Screening crystals of space group Pmm2 that contain oxygen for a target effective electron mass

This search covers 12 crystals of space group Pmm2 that contain oxygen. The target effective electron mass is 0.182 mₑ, within 0.010 mₑ. Candidates are calculated one after the other with PBE in SIESTA. The candidates and their minimum direct gap, as known from earlier calculations, are as follows.

```
candidate	minimum direct gap (eV)
Rb2TaNbO6	2.43
ZrHf2SnO8	2.33
SrCaSn2O6	1.56
SrCaHf2O6	4.02
BaZrSnPbO6	2.57
LiAgGeO3	0.96
LaNbPb2O6	2.11
ZrHf2TiO8	2.31
RbYSeO	0.80
KLaHf2O6	3.72
Sr2ScTaO6	1.60
NbPb2BiO6	1.93
```

The choice uses a trend seen before in crystals of space group Pmm2 that contain oxygen. Crystals of this kind with a larger minimum direct gap mostly have a larger effective electron mass. Run 1 is for LaNbPb2O6. It gives 0.422 mₑ. Above the target. Next candidate: SrCaSn2O6, with a smaller minimum direct gap of 1.56 eV. Result: 0.179 mₑ. This is the crystal we were looking for. No further candidate is needed.